### Finding a crystal with a set shear modulus among crystals that contain scandium

There are 12 candidates, all crystals that contain scandium. The goal is a shear modulus of 61.5 GPa, with a tolerance of 4.0 GPa. Calculations use PBE in the unnamed code, one crystal at a time.

Earlier calculations give the volume per atom of each candidate:

```
candidate	structure	volume per atom (Å³)
Sc3Ga2InN6	R3	13.8
Sc2AlN3	I4/mmm	10.6
Y2ScAlO6	R3	12.4
ScAlSi2O7	C2	10.7
ScInO3	R32	12.6
Lu3ScS4	Pm-3m	19.1
ScNb2VB4	Amm2	11.2
Sc4CN3	Pm-3m	11.8
Sc2Al3InN6	P3m1	12.8
ScInN2	P4/mmm	12.3
LuSc3Au4Sn4	P-43m	23.4
LuScAl2O6	P2_1/c	11.3
```

For crystals that contain scandium, volume per atom and shear modulus tend to move in opposite directions. Earlier results show a larger volume per atom mostly paired with a lower shear modulus. This steers the choice.

The opening candidate, Sc4CN3, yields 133.1 GPa.

The result exceeds the target. So the search moves to a larger volume per atom, picking Lu3ScS4 (19.1 Å³). The result is 45.6 GPa.

This undershoots. The search turns to Sc3Ga2InN6, whose volume per atom is smaller at 13.8 Å³. The result is 56.1 GPa.

The result falls short of the target. So the search moves to a smaller volume per atom, picking Sc2Al3InN6 (12.8 Å³). The result is 63.0 GPa.

This is the crystal sought. The search ends.